Selecting among crystals of space group R-3 by Debye temperature

This section records a search among 11 crystals of space group R-3 for one with a Debye temperature of 339.3 K, with a tolerance of 20.0 K. Candidates are calculated one after another with PBEsol using the unnamed plane-wave code. Earlier calculations provide the volume per atom of every candidate, as listed in the following table.

| candidate | volume per atom (Å³) |
|---|---|
| NbGaF6 | 22.31 |
| Al3GaO6 | 9.34 |
| MgGeS3 | 18.82 |
| CaPbO3 | 14.37 |
| La2CdSiO6 | 12.18 |
| Lu6AlGaO12 | 12.46 |
| MgSnO3 | 11.35 |
| Al3InO6 | 10.12 |
| LiTa2CuO6 | 10.75 |
| MnNiC2O6 | 9.35 |
| La2ZrPbO6 | 16.12 |

For crystals of space group R-3, previous results indicate that the volume per atom and the Debye temperature tend to move in opposite directions, a larger volume per atom mostly accompanying a lower Debye temperature. The next candidate is chosen with this in mind.

The first candidate is MnNiC2O6, with a Debye temperature of 584.2 K. Too high, so the search moves to a larger volume per atom. CaPbO3, at 14.37 Å³, yields 355.9 K. This is the crystal sought, as its value is close enough to 339.3 K.